Of 12 crystals that contain tellurium, one was sought with an effective electron mass of 0.094 mₑ, within 0.010 mₑ. The effective electron mass was calculated candidate by candidate, using HSE06 in VASP 6.6.1.

The table below records the band gap of the candidates, taken from earlier calculations.

```
candidate       structure  band gap (eV)
ZnPb3Te4            P-43m           0.33
CdCu2SiTe4          I-42m           1.31
AlGaTeS2               Cc           2.97
ZnBeTeSe             Ima2           2.43
In2Ag2TeSe3            C2           0.96
GaBiTeO6             P312           3.65
Ag2SiTe3           Cmc2_1           1.31
GaAgTe2             I-42d           1.19
Hg3PbTe4            P-43m           0.42
Ag2SnTe2Se         Cmc2_1           0.63
Al3GaTe2S4             Cm           2.91
Al2GaCd3Sb3Te3         Cm           1.33
```

Previous results for crystals that contain tellurium had shown that the effective electron mass was mostly larger where the band gap was larger. This was used to pick candidates.

1. The first crystal calculated was GaBiTeO6, with a result of 0.462 mₑ.
2. Too high, so a crystal with a smaller band gap was taken next: Ag2SnTe2Se (band gap 0.63 eV). It gave 0.083 mₑ.
3. Fitting a straight line to the last two results pointed to a band gap of about 0.72 eV. Next was In2Ag2TeSe3, with 0.96 eV, the nearest available. Result: 0.093 mₑ.

That matched the target of 0.094 mₑ within the tolerance, and the search among crystals stopped here.